Finding a crystal with a chosen net spin moment per atom among films that contain manganese

The net spin moment per atom of 9 films that contain manganese is to be calculated with RPBE in GPAW, one candidate at a time, until one meets 0.886 μB within 0.020 μB. The calculations start from structures that had already been relaxed with PBEsol.

The density of states near the Fermi level of each candidate is known from earlier calculations and is listed in the following table.

| candidate | crystal structure | film | DOS within 0.2 eV of the Fermi level (states/eV per atom) |
|---|---|---|---|
| Mn3Cd2S5(001) | – | 12 Å, Cd at the surface | 0.4 |
| MnFeCo2B4(010) | – | 8 Å, Mn at the surface | 0.7 |
| Mn2FeCuPd2Si2(110) | – | 8 Å, Cu at the surface | 0.5 |
| MnPdGe(10-10) | – | 10 Å, Pd at the surface | 0.4 |
| Mn5Pd3Pt2Ge5(10-10) | – | 10 Å, Pt at the surface | 0.5 |
| BaMnAu2(110) | P4/mmm | 7.3 Å | 0.6 |
| BaMn2P2(101) | – | 7 Å, P at the surface | 0.8 |
| MnS(001) | – | 12 Å, Mn at the surface | 0.6 |
| BaMn2SbP(101) | – | 7 Å, Sb at the surface | 0.7 |

Among films that contain manganese, a higher density of states near the Fermi level has mostly gone with a smaller net spin moment per atom in earlier results, which helped direct the search.

The first candidate is Mn5Pd3Pt2Ge5(10-10), whose net spin moment per atom comes out as 1.207 μB. With the result too high, the search moves to BaMnAu2(110), whose density of states near the Fermi level of 0.6 states/eV per atom is higher, and obtains 1.127 μB. The result is above the target, so BaMn2SbP(101), with a higher density of states near the Fermi level of 0.7 states/eV per atom, is calculated next and gives 0.892 μB. This is the crystal that was sought, and the search ends here.